### Screening crystals of space group P-4m2 for a target transverse speed of sound

The task in this entry is to find, among 12 crystals of space group P-4m2, one whose transverse speed of sound is 1.9 km/s within 0.1 km/s. Each candidate is calculated separately with PET-OMAD-S in UPET.

From earlier calculations, the candidates have the mean nearest-neighbour distances shown here.

| candidate | mean nearest-neighbour distance (Å) |
|---|---|
| CsKMgTe2 | 3.18 |
| TaPt2W5 | 2.57 |
| ZnHgS2 | 2.38 |
| GaBAs2 | 2.21 |
| Cd4Se3S | 2.60 |
| GaIn3As2P2 | 2.52 |
| SnC3 | 1.79 |
| Ge3Sn | 2.52 |
| CuAgI2 | 2.64 |
| GePb2C | 2.44 |
| LiIn3As2Se2 | 2.59 |
| Ti2NiPtGe2 | 2.47 |

The choice is guided by a trend seen earlier for crystals of space group P-4m2. Where the mean nearest-neighbour distance is larger, the transverse speed of sound is mostly lower. A first calculation, for GaIn3As2P2, gives a transverse speed of sound of 2.4 km/s. Since the result lies above the target, I choose a candidate with a larger mean nearest-neighbour distance. It is CuAgI2 (2.64 Å), and the result is 1.2 km/s. A straight line through the last two results puts the target at a mean nearest-neighbour distance of about 2.57 Å. Of the candidates left, TaPt2W5 comes nearest with 2.57 Å, and it gives 2.2 km/s. The value exceeds the target. Next comes Cd4Se3S, with a larger mean nearest-neighbour distance of 2.60 Å, and it gives 1.7 km/s. Too low. I therefore pick LiIn3As2Se2, whose mean nearest-neighbour distance is smaller at 2.59 Å, and obtain 1.9 km/s. With this result the crystal matches the target, and I stop.